Finding the pressure at which SnSe2 (CdI2 type) reaches a target density

The goal is a density of 6.8 g/cm³ for SnSe2 (CdI2 type), within 0.1 g/cm³, by adjusting the pressure. The runs below were done with LDA in CP2K. Of all the settings one might want, only 0, 1, 2 and 4 GPa can actually be computed.

The first run, at 2 GPa, gives 6.5 g/cm³. Here it helps to recall that pressure raises the density. The value is currently too low, so the next run uses 4 GPa and gives 6.8 g/cm³. That is within tolerance of the target, so the search stops here.